**Tuning the mean nearest-neighbour distance of Si3Ge (P3m1) by adjusting the biaxial strain in the (0001) plane**

The target is a mean nearest-neighbour distance of 2.3441 Å for Si3Ge (P3m1), to within 0.0020 Å. Runs with PET-OMat-S in UPET 0.3.1 at different values of the biaxial strain in the (0001) plane are used to locate it. The calculations are restricted to the following settings: -3, -2, -1 and 0 %.

We begin at 0 %, which yields 2.3848 Å. With the value too high, the choice of the next setting follows from the fact that stretching a crystal usually moves its atoms apart. Accordingly, -1 % is tried next, and it yields 2.3722 Å. Drawing a straight line through the two most recent points gives roughly -3.2 % for the target. The closest setting we can use is -3 %, and it yields 2.3439 Å. This is within the tolerance, and the search ends with three runs in total.